## Search over biaxial strain in the (001) plane for a target volume per atom of Sc3GaInN5 (Cm)

At which biaxial strain in the (001) plane does the volume per atom of Sc3GaInN5 (Cm) come to 11.29 Å³, within 0.03 Å³? I used PET-OMat-S calculations in UPET to find out. My runs can be set up at -2.4, -1.2, 0, +1.2 and +2.4 % and nowhere else.

A first calculation at 0 % gives 11.52 Å³.
The current value is too high. From physics, stretching a crystal usually gives it more volume. The next setting is therefore −1.2 %, and there the value is 11.39 Å³.
The linear estimate from the last two runs is about −2.1 %. I used −2.4 %, the nearest setting available, and it gives 11.27 Å³.
The result meets the target of 11.29 Å³ within the tolerance, so the search ends after three runs.